Among 13 crystals of three elements, the search looks for a mean nearest-neighbour distance of 3.485 Å, allowing 0.040 Å. Each candidate is calculated separately with MACE-MPA-0 in MACE 0.3.16. Candidates, with their mean atomic mass as already known:

| candidate | mean atomic mass (u) |
|---|---|
| AuPd3Sn4 (C2/m) | 124 |
| ZnNi2O4 (spinel) | 35 |
| TiWO5 (Amm2) | 45 |
| GaInN2 (Cm) | 53 |
| Mg2SiO4 (Pbam) | 20 |
| ScHfCu2 (P4/mmm) | 88 |
| LiSc2Pt (Heusler) | 73 |
| Si2GeN4 (Pm) | 26 |
| LiGaSe2 (Ibam) | 59 |
| TiRu6Mo (P-6m2) | 94 |
| CsPbI3 (cubic perovskite) | 144 |
| HfSnO3 (R3m) | 69 |
| Nb2MnB2 (P4/mbm) | 52 |

For crystals of three elements, earlier results link a higher mean atomic mass to a larger mean nearest-neighbour distance in most cases. Candidates are chosen with this in mind. The first candidate is HfSnO3. Its mean nearest-neighbour distance comes out as 2.086 Å. Since the value is below the target, the search moves to a higher mean atomic mass. CsPbI3, at 144 u, yields 3.471 Å. The search ends with this crystal.